## Tuning the volume per atom of HfMoN2 (P-3m1) by biaxial strain in the (0001) plane

Target: a volume per atom of 11.30 Å³ for HfMoN2 (P-3m1), within 0.02 Å³. Calculations with PET-OMat-S in UPET 0.3.1 search over biaxial strain in the (0001) plane. Runs can be made at -1, 0, +1 and +2 % and at no other settings.

The search starts at 0 % and gets 11.04 Å³.

So far the result is too low, and stretching a crystal usually gives it more volume. The search therefore moves to +1 %: 11.17 Å³.

On a straight line through the last two points, the target lies at about +2.0 %. A run at the nearest setting, +2 %, gives 11.31 Å³.

This is within tolerance of the target, 11.30 Å³, and the search ends after three runs.